I looked for a crystal with an electron affinity of 3.22 eV, within 0.10 eV, among 10 films that contain oxygen, working through them one at a time with LDA in Quantum ESPRESSO.

For each candidate, the band gap is known from earlier calculations. Here they are:

\begin{tabular}{lrrr}
\hline
candidate & crystal structure & film & band gap (eV) \\
\hline
KLiNb2O6(0001) & – & 9 Å, K at the surface & 3.19 \\
ScInCu2O4(11-20) & P-3m1 & 6.4 Å & 0.64 \\
WPbO4(001) & I4\_1/a & 8.7 Å & 2.72 \\
SrTiO3(100) & I4/mcm & 10.9 Å & 2.58 \\
Cu2O(111) & Pn-3m & 9.7 Å & 0.63 \\
Al2O3(001) & C2/m & 10.9 Å & 2.90 \\
CaHfO2F2(11-20) & R3m & 7.3 Å & 4.73 \\
KNO3(010) & Pnma & 5.3 Å & 3.37 \\
Bi2SeO2(101) & I4/mmm & 7.3 Å & 1.69 \\
GeO2(0001) & P3\_221 & 7.5 Å & 2.90 \\
\hline
\end{tabular}

For films that contain oxygen, earlier results show the band gap and electron affinity mostly move in opposite directions: where the band gap is larger, the electron affinity is mostly smaller. That guided the choice.

I started with KLiNb2O6(0001), whose electron affinity came out at 0.52 eV. Since the result was below the target, I moved to ScInCu2O4(11-20), with a smaller band gap of 0.64 eV, and got 4.17 eV. From a straight line through the last two results I estimated a band gap of about 1.30 eV, and Bi2SeO2(101), at 1.69 eV, was the closest one still untried. Its result was 3.26 eV. This is therefore the crystal the search was meant to find, reached after three runs.